The volume per atom of RbLaZr2O6 (Amm2) is to be brought to 14.772 Å³, within 0.030 Å³, by choosing the biaxial strain in the (001) plane. The calculations use UPET with PET-MAD-S 1.6. Calculations can be done at 0, +0.8, +1.6 and +2.4 % and at no other setting.

A first calculation at +0.8 % yields 14.517 Å³.
It is known that stretching a crystal usually gives it more volume. With the current value too low, the search continues at +2.4 %, which yields 14.827 Å³.
With the target between the values at +0.8 % and +2.4 %, the setting +1.6 % is chosen next. It gives 14.671 Å³.
The search ends without a setting within the tolerance. Between +1.6 % and +2.4 %, which are adjacent, the result crosses 14.772 Å³, and +2.4 % comes closest with 14.827 Å³. Interpolating linearly between them gives roughly +2.12 %.